Search over share of B replaced by Ga for a target band gap of BN (P-6m2)

Goal: the share of B replaced by Ga at which the band gap of BN (P-6m2) reaches 6.43 eV, within 0.20 eV. Calculations use mTASK in VASP. Geometry relaxation was done separately, using r2SCAN+rVV10. The choice is limited to 0, 33.3, 66.7, 83.3 and 100 %. Runs at other settings are not possible.

First setting 100 %. The value comes out as 2.51 eV.
An extreme setting was used for the first run. The value it gave was too low. The search can only move one way from there. 66.7 % came next. It gave 3.75 eV.
Right direction, too short a step. Next: 33.3 %. Result: 5.05 eV.
Not far enough yet. Going on to 0 % gives 6.32 eV.
The target was 6.43 eV. This result is within the tolerance. No further runs are needed.